Calculations with r2SCAN in VASP 6.6.1 show at which biaxial strain in the (001) plane the minimum direct gap of ZrHf3O8 (P-42m) comes to 5.16 eV, within 0.01 eV. The available settings are -2.25, -1.5, -0.75 and 0 %. No others can be used.

A first run at 0 % gives 5.07 eV. The search started from an extreme setting. That run gave a value that was too low. All remaining settings therefore lie on one side. The next choice was −1.5 %, which gave 5.18 eV. Since the target lies between the results at −1.5 % and 0 %, we choose −0.75 %. This gives 5.13 eV. The search stops here with no match. The results for −1.5 % and −0.75 % enclose the target of 5.16 eV, but neither is close enough. Of the two, −1.5 % is closer, with 5.18 eV. A linear estimate puts the target at about −1.20 %.

Each run is listed in the table below, in sequence.

| strain (%) | minimum direct gap (eV) |
|---|---|
| 0 | 5.07 |
| −1.5 | 5.18 |
| −0.75 | 5.13 |